This entry records a search for the biaxial strain in the (010) plane that brings the in-plane stress of ZrMoO5 (Pm) to 5.53 GPa, with a tolerance of 0.70 GPa. Each run uses PBEsol in VASP 6.6.1. Runs can be carried out at -2, -1, +1 and +2 %, and nowhere in between.

At -2 %, the first calculation gives -7.51 GPa. At this stage the result is too low. It is known that more stretching needs more tensile stress, so the search moved to -1 %, which gave -3.54 GPa. On a linear estimate from the two latest runs, the target lies near +1.3 %. The nearest setting is +1 %, giving 3.03 GPa. A linear estimate from the last two runs puts the target at roughly +1.8 %. The closest setting available is +2 %, and it gives 5.53 GPa. That is close enough to the target of 5.53 GPa, and the search stops after four runs.